Starting from 9 crystals that contain cadmium, candidates were calculated one by one with PBE0 in VASP to find one with a minimum direct gap of 3.58 eV, within 0.09 eV. The crystal structures had been relaxed with r2SCAN before these calculations.

The following table lists the mean atomic mass of each candidate, which was known before any calculation.

```
candidate          mean atomic mass (u)
Cd5PbSe4S2 (Cm)                      96
Cd5HgSeS5 (P31m)                     83
CdSnO3 (R-3)                         56
Cd3HgSe4 (Pm)                       107
CdHg2Se2S (Imm2)                    117
Mg2BeCd2HgS6 (Pm)                    56
Mg4CdS5 (R3m)                        37
CdHgTeS (Pmm2)                      118
CdHg4S5 (Imm2)                      108
```

The choice of the next candidate was guided by earlier results for crystals that contain cadmium: in these, a higher mean atomic mass was mostly found together with a smaller minimum direct gap.

The first calculation, for CdHg2Se2S, gave a minimum direct gap of 1.01 eV.

Being too low, this pointed to a crystal with a lower mean atomic mass. The choice was CdSnO3, with 56 u, and it gave 3.57 eV.

The search ended here, since this crystal was the one being looked for.